For Co4SnP (P-6m2) we set out to find the pressure at which its lattice parameter c reaches 5.076 Å, within 0.008 Å, by calculation with PBE in VASP 6.6.1. The calculations could only be carried out at 0, 4, 8 and 16 GPa, so the answer has to be read from these settings.

The first run, at 0 GPa, gave 5.118 Å.

Since pressure usually shortens the lattice parameters, and the value found so far was too high, the search shifted to 8 GPa, where the result was 5.031 Å.

A straight line through the last two runs reaches the target at about 3.9 GPa. The nearest available setting is 4 GPa, and the run there gave 5.074 Å.

That is close enough to the target of 5.076 Å, and no further runs were needed.

The following table gathers the runs covered so far and keeps them in the order in which they were done.

\begin{tabular}{lr}
\hline
pressure (GPa) & c (Å) \\
\hline
0 & 5.118 \\
8 & 5.031 \\
4 & 5.074 \\
\hline
\end{tabular}